Using VASP with r2SCAN+rVV10, 9 crystals that contain zirconium are screened one at a time for a mean nearest-neighbour distance of 2.01 Å, within 0.04 Å.

Each candidate's mean atomic mass is available beforehand, as listed here.

| candidate | mean atomic mass (u) |
|---|---|
| ZrI2 (Pmn2_1) | 115.01 |
| ZrSi4Ge2C3 (Imm2) | 38.49 |
| Sr2ZrPbO6 (Pmm2) | 56.97 |
| ZrPtSe4 (P-3m1) | 100.36 |
| ZrHfTiGeO8 (P222) | 43.18 |
| ZrO2 (fluorite) | 41.07 |
| ZrHg3 (Cu3Au type) | 173.25 |
| MgZrO3 (P4mm) | 32.71 |
| MgZrN2 (R-3m) | 35.89 |

Guided by earlier results for crystals that contain zirconium, where a higher mean atomic mass mostly came with a larger mean nearest-neighbour distance, the search picks candidates accordingly. The first candidate is Sr2ZrPbO6, and its mean nearest-neighbour distance comes out as 2.19 Å. With the result too high, the search moves to MgZrN2, whose mean atomic mass is 35.89 u, a lower value. It yields 2.24 Å. MgZrN2 goes against the rule of thumb, showing that mean atomic mass does not fully determine the result. Further candidates follow. Next, MgZrO3, picked for its lower mean atomic mass of 32.71 u because the last value was too high. It returns 2.01 Å. Target of 2.01 Å met. This crystal is the one the search was after.